## A target density among crystals that contain copper

This section looks for a crystal among 14 crystals that contain copper whose density is 4.2 g/cm³, give or take 0.3 g/cm³. Candidates are calculated one by one with PW91 in SIESTA.

We already know the mean atomic mass of each candidate, collected in the table below.

```
candidate    structure  mean atomic mass (u)
CuPt           WC type                 129.3
Cu2AuSn          P-6m2                 110.7
AlNiCu            P3m1                  49.7
Cs2CuF6          Fm-3m                  49.3
InCu7O4           P2/m                  52.0
ZnCu         CsCl type                  64.5
LiCuO           I4/mmm                  28.8
NiCu3       Cu3Au type                  62.3
CuAgHg            Imma                 124.0
Ni2CuIr           Pmmm                  93.3
CuPd2Sn          P-6m2                  98.8
InCu            P4/mmm                  89.2
NiCu2           I4/mmm                  61.9
Sr2Cu3I2O4      I4/mmm                  62.2
```

Earlier work on crystals that contain copper suggests a helpful rule for them: where the mean atomic mass is higher, the density is mostly higher as well. This guides the choice.

We begin with Ni2CuIr, whose density comes out as 12.8 g/cm³. That is too high, so we turn to a crystal with a lower mean atomic mass: LiCuO, whose mean atomic mass is 28.8 u. It gives 4.1 g/cm³. That settles it: this is the crystal the search set out to find.